Which of 10 crystals of three elements has a minimum direct gap of 5.09 eV, within 0.10 eV, was determined by calculating the minimum direct gap of the candidates one by one with LDA in VASP 6.6.1. Prior to these calculations, all structures were relaxed at the r2SCAN level. The mean atomic mass of each candidate, which is already known, is listed in the following table.

```
candidate  structure  mean atomic mass (u)
ZrSi2O6         C222                 27.04
NaBrO3         P2_13                 30.18
SiGeO4        P6_3mc                 27.45
BaZnF4        Cmc2_1                 46.45
KNaBr2         P-3m1                 55.47
Ga5B2N7          R3m                 33.45
Pb2TeS          R-3m                143.51
Al2GaAs3        P3m1                 58.08
Ge2SnO6         C2/c                 40.00
BiVO4         I4_1/a                 53.99
```

Candidates were selected with the help of earlier results for crystals of three elements, which show that a higher mean atomic mass mostly coincides with a smaller minimum direct gap.

The first candidate was Al2GaAs3, for which a minimum direct gap of 0.98 eV was obtained. Since the value fell short of the target, ZrSi2O6, with a lower mean atomic mass of 27.04 u, was calculated next, yielding 5.06 eV. Since this result lies within the tolerance, the search was concluded with this crystal.